Identification of a crystal with the required transverse speed of sound among crystals that contain lead

Sought is the crystal among 11 crystals that contain lead with a transverse speed of sound of 3.082 km/s, within 0.080 km/s. The transverse speed of sound is calculated one candidate at a time with PBEsol in VASP. The mean nearest-neighbour distance of each candidate is known from earlier calculations and is listed below.

```
candidate          structure  mean nearest-neighbour distance (Å)
GePb2C                 P-4m2                                 2.45
CsPbBr2Cl             P4/mmm                                 3.11
PbClF                 P4/nmm                                 2.70
LiRuPb2              Heusler                                 2.90
Sr2HfPbO6              Fm-3m                                 2.22
MgHgPb2As4               I-4                                 2.65
TiSiPb2O6              Fm-3m                                 2.01
CaPb3             Cu3Au type                                 3.44
PbBr2                   Pnma                                 2.98
CsPbI3      cubic perovskite                                 3.39
PbBiO3      cubic perovskite                                 2.34
```

The choice is guided by a trend seen in earlier results for crystals that contain lead: as the mean nearest-neighbour distance rises, the transverse speed of sound mostly falls.

A transverse speed of sound of 1.705 km/s is obtained for PbClF, the first candidate.

The result is too low. TiSiPb2O6, whose mean nearest-neighbour distance is smaller at 2.01 Å, follows and gives 3.538 km/s.

A straight line through the last two points meets the target at a mean nearest-neighbour distance of about 2.18 Å. The nearest remaining crystal is Sr2HfPbO6 (2.22 Å), which gives 3.137 km/s.

This matches 3.082 km/s within the tolerance, so the search is concluded with this crystal.